We have 9 films with (110) faces and want the one whose electron affinity is 2.9 eV, give or take 0.1 eV. Each candidate is calculated separately with PBEsol in VASP. Here are the band gaps of the candidates, taken from calculations done before:

<table>
<tr><th>candidate</th><th>crystal structure</th><th>film</th><th>band gap (eV)</th></tr>
<tr><td>CsF(110)</td><td>rock salt</td><td>12.8 Å</td><td>4.43</td></tr>
<tr><td>Li3Al3Cl2F10(110)</td><td>–</td><td>9 Å, Cl at the surface</td><td>5.29</td></tr>
<tr><td>MgSe(110)</td><td>zinc blende</td><td>8.4 Å</td><td>2.77</td></tr>
<tr><td>SiO2(110)</td><td>rutile</td><td>5.9 Å</td><td>4.12</td></tr>
<tr><td>HgSe(110)</td><td>zinc blende</td><td>8.8 Å</td><td>0.54</td></tr>
<tr><td>GeO2(110)</td><td>rutile</td><td>9.4 Å</td><td>1.24</td></tr>
<tr><td>CdSe(110)</td><td>zinc blende</td><td>6.4 Å</td><td>1.48</td></tr>
<tr><td>AlCuSe2(110)</td><td>I-42d</td><td>3.9 Å</td><td>2.47</td></tr>
<tr><td>MgSiN2(110)</td><td>I-42d</td><td>8.2 Å</td><td>2.52</td></tr>
</table>

A rule of thumb from earlier work on films with (110) faces: where the band gap is larger, the electron affinity is mostly smaller. This guides the choice here. Starting with CdSe(110), the result is 4.1 eV. The result is above the target, so I moved to a crystal with a larger band gap, namely MgSiN2(110) (2.52 eV). That gives 2.8 eV. So this crystal is the one, found after two runs.